I now ask what biaxial strain in the (001) plane brings the density of Sr2TiNbO6 (P4/mmm) to 5.435 g/cm³, allowing a tolerance of 0.008 g/cm³. To find out, I carried out a series of PBEsol calculations in Quantum ESPRESSO. The available data are limited to the settings -1, -0.5, 0, +0.5 and +1 %.

The run at 0 %, with which I began, gives 5.513 g/cm³.

It is known that stretching a crystal usually lowers its density. With the current value too high, this points me towards +0.5 %, where the result is 5.472 g/cm³.

On a linear estimate from the last two runs, the target lies at about +0.95 %. The next run was therefore at +1 %, which is as close as the settings allow, and it gives 5.432 g/cm³.

This lies within the tolerance of the target, so I end the search here, after three runs.